Finding the share of In replaced by Al that gives In5Sb2As3 (Cm) a chosen density

In this part I wanted to find out at which share of In replaced by Al the density of In5Sb2As3 (Cm) reaches 4.417 g/cm³, within 0.090 g/cm³. To answer this I ran calculations with PBEsol+D3(BJ) in SIESTA 5.4.2. Only 0, 20, 60, 80 and 100 % could be used as settings in my runs.

I began with a run at 20 %, which gave 5.466 g/cm³. The first result was too high. To see which direction would bring it down, I also calculated at 60 % and got 4.789 g/cm³. Using the last two runs for a linear estimate, I expected the target at roughly 82 %. At 80 %, the closest setting I had, the result was 4.416 g/cm³. Because this result is within the tolerance of the target, I did not need any further runs.

Here are all the runs described above, in the order in which I carried them out.

| share replaced (%) | density (g/cm³) |
|---|---|
| 20 | 5.466 |
| 60 | 4.789 |
| 80 | 4.416 |